**SiC (P6_3mc): the share of C replaced by As for a given lattice parameter c**

Wanted is the share of C replaced by As at which the lattice parameter c of SiC (P6_3mc) comes to 10.28 Å, give or take 0.04 Å. The answer comes from calculations with PET-OMat-S in UPET 0.3.1. Runs are possible only at 0, 2.78, 6.25 and 25 %.

The first run, at 25 %, gives 11.43 Å. The first run used an end setting. Its result is too high. So the remaining candidates all lie on one side. The run at 2.78 % comes next. It yields 10.20 Å. Since the target falls between the values at 2.78 % and 25 %, a run at 6.25 % follows. It gives 10.29 Å. This is within the tolerance. The search ends.